### Thickness of a film with (001) faces as a control on the mean nearest-neighbour distance of ZnO (rock salt)

Using PBEsol in Quantum ESPRESSO, we look for the thickness of a film with (001) faces that brings the mean nearest-neighbour distance of ZnO (rock salt) to 2.1216 Å, within 0.0003 Å. We treat the settings as a discrete list: 4.3, 6.4, 8.5 and 10.7 Å. A run at any value outside this list is not possible.

At 4.3 Å, our first run yields 2.1113 Å.

Our first choice is the setting at one end of the range, and the result is too low. Only one side is left to search. We continue with 8.5 Å, which gives 2.1208 Å.

The value approaches the target but does not reach it. At 10.7 Å, further along, we get 2.1216 Å.

This is within the tolerance, so the search stops here.